### Finding the biaxial strain in the (010) plane that gives CrSb2 (Pnn2) a target mean nearest-neighbour distance

For CrSb2 (Pnn2), we search for the biaxial strain in the (010) plane that gives a mean nearest-neighbour distance of 2.6563 Å within 0.0040 Å, using PBE in VASP 6.6.1. The data set contains runs at -3, -1.5, 0, +1.5 and +3 % only.

At +1.5 %, the first calculation yields 2.7208 Å. Because the value is too high and stretching a crystal usually moves its atoms apart, the search chooses -1.5 % next. That run returns 2.6781 Å. Drawing a straight line through the last two results, we expect the target at about -3.0 %. The run at -3 %, the nearest option, yields 2.6585 Å. At -3 %, with 2.6585 Å, the search reaches its target of 2.6563 Å. It takes three runs.